Crystals of space group Cmmm and the search for a wanted maximum zone-centre phonon frequency without LO shift

The task is to find, among 14 crystals of space group Cmmm, a crystal with a maximum zone-centre phonon frequency without LO shift of 366.3 cm⁻¹ within 20.0 cm⁻¹. We use MACE-MPA-0+D3(BJ) in MACE 0.3.16 and treat the candidates one by one.

The following table gives, for every candidate, the volume per atom known from earlier calculations.

```
candidate   volume per atom (Å³)
SiGe2SnO8                  9.778
Ba2Br2O                   30.730
SrCaZr2O6                 13.799
SiTeO4                    10.986
Ba2SrZr3O9                14.959
Ba3ZrSn2O9                14.645
Hf3GeO8                   11.785
HfTeO4                    13.471
GeTeO4                    12.043
VGaO4                     10.117
TiSiO4                     9.097
TaAl3O7                   10.531
HfSiGe2O8                  9.766
TiBr2F2                   25.218
```

The choice of the next candidate follows a trend seen in earlier results for crystals of space group Cmmm: a larger volume per atom mostly comes with a lower maximum zone-centre phonon frequency without LO shift. A first calculation, for Hf3GeO8, returns 778.0 cm⁻¹. This result is too high, so we turn to a crystal with a larger volume per atom: TiBr2F2, whose volume per atom is 25.218 Å³. It gives 352.9 cm⁻¹. The result meets the target of 366.3 cm⁻¹, so this crystal is the one sought.